The aim is to find, among 10 crystals that contain lead, one with a minimum direct gap of 1.20 eV, within 0.09 eV. Candidates are calculated one by one with LDA in GPAW. Before these calculations, all structures had been relaxed with PBE.

Known mean atomic masses of the candidates:

| candidate | mean atomic mass (u) |
|---|---|
| Sr2ZrPbO6 (Pmm2) | 57.0 |
| CdPbTe2 (Pmn2_1) | 143.7 |
| SnPbTeSe (R3m) | 133.1 |
| Li8GePbO8 (Amm2) | 25.7 |
| Pb4Te2SeS (C2/m) | 149.4 |
| SrTi2PbO6 (Pmm2) | 48.7 |
| BaTi2PbO6 (Pmm2) | 53.6 |
| CsPbBr3 (Pnma) | 116.0 |
| CaTi2PbO6 (Pmm2) | 43.9 |
| CaTi2PbSO5 (Amm2) | 45.5 |

Among crystals that contain lead, earlier results link a higher mean atomic mass to a smaller minimum direct gap in most cases. The search uses this.

1. The first candidate is BaTi2PbO6, with a minimum direct gap of 2.58 eV.
2. The value exceeds the target, which points to a higher mean atomic mass. SnPbTeSe, with 133.1 u, gives 0.15 eV.
3. Below the target. Next is Sr2ZrPbO6, whose mean atomic mass is lower at 57.0 u, giving 1.21 eV.

This crystal fits the target, and no further candidates are needed.